Goal: find the pressure at which the lattice parameter a of GeSnTeS (P4/mmm) equals 4.146 Å to within 0.008 Å. Method: PET-MAD-S 1.6 calculations in UPET. Runs can be done at 0, 2, 4 and 8 GPa, and at no other setting.

At 0 GPa, the first run gives 4.243 Å. At this point the result is too high. It is known that pressure usually shortens the lattice parameters. Applying this, the next setting is 4 GPa, and the run gives 4.150 Å. No further runs are needed, because this value is within the tolerance. In total, the search took two runs.